Which of 9 crystals that contain scandium has a volume per atom of 11.3 Å³, within 0.6 Å³? The volume per atom is calculated for one candidate at a time, with r2SCAN in VASP 6.6.1.

Below, the mean atomic mass, already known for every candidate, is listed.

```
candidate   structure  mean atomic mass (u)
ScHO2            R-3m                  19.5
KScSe2         P4/nmm                  60.5
ScAgTe2          R-3m                 102.0
KSc             P2_13                  42.0
ScAl3N4            P1                  22.7
Sc4ZrF2         P-3m1                  44.1
ScIn3      Cu3Au type                  97.4
ScZr          WC type                  68.1
Sc2Al        P6_3/mmc                  39.0
```

The choice was guided by earlier results for crystals that contain scandium, in which the volume per atom is mostly larger where the mean atomic mass is higher. The calculation for the first candidate, Sc4ZrF2, yields 20.9 Å³. The last value lies above the target. Moving to a lower mean atomic mass, ScHO2 (19.5 u) is calculated, and 10.1 Å³ is obtained. A straight line through the last two results puts the target at a mean atomic mass of about 22.2 u. Of the remaining candidates, ScAl3N4 comes closest (22.7 u), and it gives 11.2 Å³. The target of 11.3 Å³ is matched within the tolerance by this crystal, and the search was closed after three runs.